**RbMnSb (P4/nmm): finding the biaxial strain in the (001) plane that gives a chosen minimum direct gap**

We seek the biaxial strain in the (001) plane at which the minimum direct gap of RbMnSb (P4/nmm) comes to 0.964 eV, within 0.010 eV. Each run is a calculation with PBEsol in SIESTA. The settings open to calculation are -1.5, 0, +1.5 and +3 %.

We begin at 0 %. The result is 0.814 eV. The value falls short of the target. To learn the direction, we try +1.5 %, which gives 0.895 eV. By a linear estimate, the target lies at about +2.8 %. The closest setting we can use is +3 %, which gives 0.958 eV. The result falls within the tolerance around the target. The search is complete after three runs.

The complete sequence of runs is given in the table that follows. Each row corresponds to one run, in chronological order.

```
strain (%)  minimum direct gap (eV)
0                             0.814
1.5                           0.895
3                             0.958
```